Here the biaxial strain in the (110) plane is varied until the calculated electronic permittivity of LiMgN (half-Heusler) lies within 0.01 of 4.94. All runs use PBE in VASP 6.6.1. Runs are possible only at the following settings: -2.4, -1.6, -0.8 and 0 %.

Starting at 0 %, the workflow obtains 5.06. With the starting setting at the edge of what is available and its result above the target, the search can only proceed in one direction. It moves to -0.8 %, where the calculation returns 5.01. The linear estimate from the last two runs is about -1.92 %. Taking the nearest available setting, -1.6 %, the calculation gives 4.98. Drawing a straight line through the two most recent results puts the target near -2.67 %, so the next run uses the closest available setting, -2.4 %, and obtains 4.95. The result is within the tolerance, so the workflow accepts it and stops the search.